# Search over the strain along [100] under uniaxial stress for a target mean nearest-neighbour distance of Ag2AuSn3 (Fmm2)

To locate the strain along [100] under uniaxial stress giving a mean nearest-neighbour distance of 2.8351 Å (within 0.0009 Å) for Ag2AuSn3 (Fmm2), a series of PET-OMAD-S calculations was run in UPET. The grid of settings comprised -3, -2, -1 and 0 % only.

The initial setting was -3 %, giving 2.8178 Å. The run so far had given a value that was too low. The next setting, -1 %, was taken on the side indicated because stretching a crystal usually moves its atoms apart. It yielded 2.8288 Å.

A linear estimate from the last two runs placed the target near +0.1 %, so the next run was made at 0 %, the closest available setting. It gave 2.8351 Å. The value was within the tolerance, and the search was complete after three runs.